This search looks among 8 crystals that contain rhenium for one whose net spin moment per atom is 0.11 μB within 0.02 μB, calculating candidates one by one with HSE06 in the unnamed plane-wave code. Values of the mean nearest-neighbour distance from earlier calculations are available for all candidates and appear in the table that follows.

| candidate | structure | mean nearest-neighbour distance (Å) |
|---|---|---|
| SrReTeO6 | P312 | 2.017 |
| SrReF6 | R-3m | 2.044 |
| CaReF6 | R-3m | 2.027 |
| Mn3Cd2Re3Ge4 | Cmmm | 2.599 |
| MnCd2Re5Ge4 | Cmmm | 2.607 |
| RePbF6 | R-3m | 2.049 |
| Mn2CdReGe2 | Cccm | 2.615 |
| BaReF6 | R-3m | 2.063 |

Among crystals that contain rhenium, a larger mean nearest-neighbour distance has mostly gone with a larger net spin moment per atom in earlier results, which helped direct the search.

1. The first calculation, for RePbF6, yields 0.38 μB.
2. The value exceeds the target, so the next candidate has a smaller mean nearest-neighbour distance. This is SrReTeO6, with 2.017 Å, and it gives 0.11 μB.

That places it within the tolerance, and the search concludes after two runs.